Which share of In replaced by Al puts the lattice parameter b of Mg5In2 (C2/m) where I want it

Goal: a lattice parameter b of 6.068 Å for Mg5In2 (C2/m), within 0.005 Å, by tuning the share of In replaced by Al. Calculations: PET-MAD-S 1.6 in UPET. Runs are possible at 25, 50, 75 and 100 % and at no other setting.

The first run, at 75 %, gives 6.101 Å.
That is too high, and one run does not tell me which way to go, so I made a second run at 25 %. It gives 6.161 Å.
Wrong direction. Next is 100 %, on the other side, which gives 6.069 Å.
This is within tolerance, so the search ends after three runs.